## Search over strain along [0001] under uniaxial stress for a chosen uniaxial stress of LiC6 (P6/mmm)

Target: a uniaxial stress of 0.7 GPa for LiC6 (P6/mmm), within 0.1 GPa. Calculations with GFN1-xTB in tblite search over strain along [0001] under uniaxial stress. Only the settings -1.6, -0.8, +0.8 and +1.6 % are available for runs.

The first run, at +0.8 %, gives 0.3 GPa.

Because more stretching needs more tensile stress, a value that is too low points to +1.6 %. That setting gives 0.7 GPa.

That is close enough to 0.7 GPa, within tolerance, so no further run is made.